Which of 11 sheets that contain tungsten has a minimum direct gap of 1.109 eV, within 0.030 eV? We calculate the minimum direct gap for one candidate at a time, using LDA in SIESTA. The mean nearest-neighbour distance of each candidate has been calculated before. These results are collected below.

```
candidate,form,mean nearest-neighbour distance (Å)
W2Se3S,2 layers,2.4607
WMoSe4,single layer,2.5296
WSe2,single layer,2.5360
W2MoTe6,single layer,2.7172
WTeSe,2 layers,2.5965
Cu2WS4,2 layers,2.2442
WSeS,single layer,2.4436
WTeS,single layer,2.5142
WS2,5 layers,2.3943
W2TeS3,2 layers,2.4429
WTe2,3 layers,2.7216
```

We can make use of earlier results for sheets that contain tungsten. In those, the mean nearest-neighbour distance and the minimum direct gap mostly move in opposite directions, so a larger mean nearest-neighbour distance points to a smaller minimum direct gap.

The first candidate is WS2, which gives 1.637 eV.

We are above the target, so the next crystal should have a larger mean nearest-neighbour distance. WTeSe fits, with 2.5965 Å, and gives 1.161 eV.

The value is above the target. We therefore choose W2MoTe6, which has a larger mean nearest-neighbour distance of 2.7172 Å, and obtain 1.162 eV.

The rule of thumb fails for W2MoTe6. Its result lies further from the target, so the mean nearest-neighbour distance does not tell the whole story. We go on. We are above the target, so the next crystal should have a larger mean nearest-neighbour distance. WTe2 fits, with 2.7216 Å, and gives 1.104 eV.

This crystal meets the target of 1.109 eV. The search took four runs.